We look for the isotropic strain at which SiO2 (rutile) has a shortest interatomic distance of 1.760 Å, within 0.002 Å, and run r2SCAN calculations in the unnamed plane-wave code to find it. Runs exist only at the following settings: -0.91, -0.62, 0, +0.92, +0.94 and +1.9 %.

The search begins at +0.94 %, which gives 1.773 Å.

So far the result is too high. Because stretching the lattice lengthens the bonds, the next run uses 0 % and obtains 1.760 Å. With this result inside the tolerance, the search is complete.